The question is at which pressure the shortest interatomic distance of TiBe2 (cubic Laves) comes to 2.201 Å, within 0.003 Å. It was answered by calculations with PBEsol using the unnamed code. The settings available for the runs are limited to -2, -1, 0, 0.3, 0.7, 1.5, 3, 5, 7.5 and 10 GPa.

At 0 GPa, the first calculation yielded 2.252 Å. The result up to this point was too high. This, together with the fact that pressure usually brings the atoms closer together, led to 5 GPa being calculated next, and 2.225 Å was obtained. A linear estimate from the last two runs places the target near 9.44 GPa. The run was made at 10 GPa, the closest setting available, and gave 2.201 Å. As this falls within the tolerance, no further settings were examined.